We are given 11 crystals that contain tungsten. We look for one whose Debye temperature equals 538.4 K to within 10.0 K. Each candidate is calculated separately with PET-OMat-S in UPET 0.3.1. The table lists the volume per atom of each candidate. These values come from earlier calculations.

| candidate | volume per atom (Å³) |
|---|---|
| NbAl10W (P312) | 15.834 |
| CuIrWMo (Pmm2) | 14.562 |
| TiV2WO8 (C2/m) | 11.148 |
| Na4WMoO8 (F-43m) | 14.096 |
| MgHgW2O8 (P2) | 12.699 |
| PtIrWMo (Pmm2) | 15.239 |
| ZrTi2WC4 (R-3m) | 10.918 |
| NbW3C2N2 (Pmm2) | 10.682 |
| Ta2WMoN4 (P-6m2) | 10.625 |
| ReW3 (P4/mmm) | 15.901 |
| Hf2TaNbWC5 (Cm) | 11.555 |

Among crystals that contain tungsten, a larger volume per atom mostly goes with a lower Debye temperature. This is known from earlier results. It helps us choose the next candidate.

The search begins with Na4WMoO8, which gives 357.0 K. That value is too low. A smaller volume per atom should help, so we try ZrTi2WC4 (10.918 Å³). The result is 704.1 K. We draw a straight line through the last two results. It reaches the target near a volume per atom of 12.435 Å³. The closest candidate left is MgHgW2O8 (12.699 Å³), which gives 325.1 K. A straight line through the last two results puts the target at a volume per atom of about 11.697 Å³. Of the remaining crystals, Hf2TaNbWC5 comes nearest, with 11.555 Å³. It gives 545.3 K. The result agrees with the target 538.4 K within the tolerance. The search ends with this crystal after four runs.